For SiGe (R3m), we seek the biaxial strain in the (0001) plane at which the mean nearest-neighbour distance comes to 2.4134 Å within 0.0009 Å, using PBE calculations in VASP 6.6.1. Calculations are available only at -0.5, 0, +0.5 and +1 %, so the answer must be chosen from these settings.

At 0 %, the starting point, the result is 2.4092 Å.

The value so far is too low. Since stretching a crystal usually moves its atoms apart, the next run uses +0.5 %, which gives 2.4140 Å.

The target of 2.4134 Å is thereby reached within the tolerance, after two runs in total.

An interpolation between runs gives about +0.438 % as the setting for exactly 2.4134 Å.